I looked for the biaxial strain in the (110) plane at which ScNbSi2O8 (I-4m2) has a volume per atom of 10.337 Å³, allowing 0.020 Å³ either way, using LAK in VASP. The calculations can only be carried out at -3.6, -2.4, -1.2 and 0 %, so the answer is limited to these settings.

The starting point was 0 %, where the result was 10.552 Å³.

It is known that stretching a crystal usually gives it more volume. As the value was too high, the next run used −1.2 %, and the result was 10.443 Å³.

A linear estimate from the last two runs places the target at about −2.4 %. I ran the nearest available setting, −2.4 %, and obtained 10.332 Å³.

As this is within the tolerance, no further runs were needed. The search took three runs in total.